Our task is to find, among 9 point defects in crystals that contain germanium, a crystal whose maximum gap near the Fermi level is 2.205 eV, within 0.100 eV. We use r2SCAN in the unnamed code and calculate one candidate after another. Before we start, it helps to look at the distance to the site's neighbours of each candidate. These values come from earlier calculations:

```
candidate,crystal structure,defect,mean distance to neighbours (Å)
MgZnGe2O6,R3,"F-doped, cell of 40 atoms",2.1066
MgGeP2,I-42d,"Si-doped, cell of 40 atoms",2.2567
Ge2N2O,Cmc2_1,"Si-doped, cell of 40 atoms",1.7086
Cu2HgGeS4,Pmn2_1,"Si-doped, cell of 32 atoms",2.1526
Ge3N4,P31c,"Nb-doped, cell of 28 atoms",1.9764
Al2SiGeO7,Cm,"Fe-doped, cell of 44 atoms",1.7537
Mg2Zn2SiGeS8,C2/m,"Ga-doped, cell of 56 atoms",2.4861
GeSn3O8,C2/m,"Sb-doped, cell of 48 atoms",2.0109
CdCu2GeS4,Pmn2_1,"As-doped, cell of 32 atoms",2.4027
```

Earlier results for point defects in crystals that contain germanium show that those with a larger distance to the site's neighbours mostly have a smaller maximum gap near the Fermi level. We use this to guide our choice. The first candidate is Si-doped MgGeP2, which gives 1.724 eV. We are below the target, which points to a smaller distance to the site's neighbours. The next candidate is Si-doped Cu2HgGeS4, with a distance to the site's neighbours of 2.1526 Å, and it gives 0.461 eV. This time the rule of thumb did not work: the result for Si-doped Cu2HgGeS4 moved away from the target. Other things besides the distance to the site's neighbours matter, and the search goes on. To bring the value up, we go to a crystal with a smaller distance to the site's neighbours: Si-doped Ge2N2O, at 1.7086 Å. This gives 3.509 eV. With a straight line through the last two results, the target should be at a distance to the site's neighbours of about 1.8986 Å. Nearest to that among the rest is Nb-doped Ge3N4, at 1.9764 Å, which gives 2.232 eV. This is the one we were after, with the target of 2.205 eV met, and the search ends after four runs.